Problem: at which biaxial strain in the (0001) plane does the strain normal to the plane of TiS2 (CdI2 type) reach 1.226 %, within 0.100 %? We answer this with calculations using PBE+D3(BJ) in VASP. Runs are possible only at the settings -3, -1.5, +1.5 and +3 %.

The first run is at +3 %. It gives -1.133 %. We have a value that is too low. It is known that a crystal that is stretched in a plane usually gets thinner across it. That points the search toward +1.5 %. With +1.5 % we obtain -0.569 %. We draw a straight line through the last two results. It meets the target near -3.3 %. We run at -3 %, the closest setting, and get 1.256 %. The result agrees with the target 1.226 % within the tolerance. We stop after three runs.